Target: a formation energy of 0.44 eV/atom, within 0.06 eV/atom, among 12 crystals that contain boron. Each candidate is calculated with r2SCAN in the unnamed code, one after the other. The table below collects the mean nearest-neighbour distance of all candidates, as obtained in earlier calculations.

```
candidate	mean nearest-neighbour distance (Å)
B6Sb5P (P31m)	2.133
ZnAlIr4B4 (C2/m)	2.240
Li2InBS4 (I-4)	2.137
TiB2 (I4_1/amd)	1.945
BP (rock salt)	2.160
ScBN2 (Pmc2_1)	1.714
B13C2 (R-3m)	1.635
Al2InBN4 (P-42m)	1.777
Al2InB3Sb5As (P1)	2.322
LuB2 (P6/mmm)	2.118
InGeB (P6_3/mmc)	2.469
GaBSbAs (P3m1)	2.317
```

Earlier results for crystals that contain boron show that those with a larger mean nearest-neighbour distance mostly have a higher formation energy. The search uses this to choose the next candidate. The first run, for Al2InBN4, yields a formation energy of -0.82 eV/atom. Too low. The next candidate, GaBSbAs, has a larger mean nearest-neighbour distance of 2.317 Å and gives 0.15 eV/atom. Since the value is below the target, a crystal with a larger mean nearest-neighbour distance is chosen next. This is InGeB, at 2.469 Å, and it gives 0.44 eV/atom. This crystal is the one that was looked for, and the search ends after three runs.